The target is a formation energy of -0.438 eV/atom, with a tolerance of 0.020 eV/atom. There are 12 crystals of space group Pm that contain sulfur to choose from. Each formation energy comes from a PBEsol calculation in Quantum ESPRESSO.

The table below gives the known mean atomic mass of every candidate.

| candidate | mean atomic mass (u) |
|---|---|
| Cd2Hg2Te3S | 130.11 |
| Ga4TeSeS2 | 68.70 |
| Ga2Tl2Te2SeS | 114.30 |
| ZnHgS2O8 | 38.17 |
| Al2GaInS6 | 43.09 |
| Nb2AlCoS2 | 55.97 |
| Ge2SeSO6 | 35.23 |
| Al4TeSeS2 | 47.33 |
| ZnHgSeSO8 | 42.08 |
| Rb2S3N2O3 | 34.31 |
| CdZnS2 | 60.48 |
| Ba2C2S2IN2Cl | 55.32 |

Among crystals of space group Pm that contain sulfur, a higher mean atomic mass usually goes with a higher formation energy. The search uses this to pick the next candidate.

First, ZnHgSeSO8 is calculated. It gives -1.020 eV/atom. This lies below the target. Next is Cd2Hg2Te3S, whose mean atomic mass is higher, at 130.11 u. Its result is -0.252 eV/atom. The linear estimate for the mean atomic mass is about 108.79 u. Of the remaining crystals, Ga2Tl2Te2SeS is closest, at 114.30 u. The value is -0.429 eV/atom. This matches the target of -0.438 eV/atom within the tolerance. The search ends with this crystal.